We seek the thickness of a film with (110) faces at which the band gap of CdS (zinc blende) reaches 2.5 eV within 0.1 eV, using calculations with HSE06@PBE in GPAW. Prior to these calculations, the structures were relaxed with PBE. Computations were restricted to 4.2, 8.4, 12.6 and 16.8 Å.

At 16.8 Å, the first run yields 2.2 eV.
The first run used an extreme setting and gave a value below the target, so only settings on one side remain. The next is 8.4 Å, which gives 2.5 eV.
This lies within tolerance, so the search stops after two runs.